### Dependence of the strain normal to the plane of Ru (hcp) on biaxial strain in the (10-10) plane

At which biaxial strain in the (10-10) plane does Ru (hcp) attain a strain normal to the plane of -0.87 %, within 0.09 %? The question was addressed by a series of r2SCAN calculations in GPAW 26.7.0. Only the settings -1.5, -0.75, +0.75 and +1.5 % can be used for the runs.

Starting at +0.75 % gave -0.45 %.

It is known that a crystal that is stretched in a plane usually gets thinner across it. Because the current value is too high, +1.5 % was chosen next, and it yielded -0.90 %.

The target of -0.87 % is thereby met within the tolerance, and the search was stopped.

If exactly -0.87 % is required, interpolation between the runs gives a setting of about +1.450 %.